Finding the pressure at which SnBr4 (P2_1/c) reaches a set volume per atom

Using r2SCAN+D3(BJ) in VASP 6.6.1, runs at several settings of pressure are made until the volume per atom of SnBr4 (P2_1/c) lies within 0.5 Å³ of 30.9 Å³. Runs can be done only at 0, 2, 4 and 6 GPa.

The first run, at 0 GPa, gives 36.4 Å³.

The value so far is too high. Since pressure lowers the volume per atom, the next setting is 4 GPa, which gives 28.8 Å³.

A straight line through the last two runs reaches the target at about 2.9 GPa. The nearest available setting is 2 GPa, which gives 31.1 Å³.

Since this lies within the tolerance of the target value, no further runs are needed.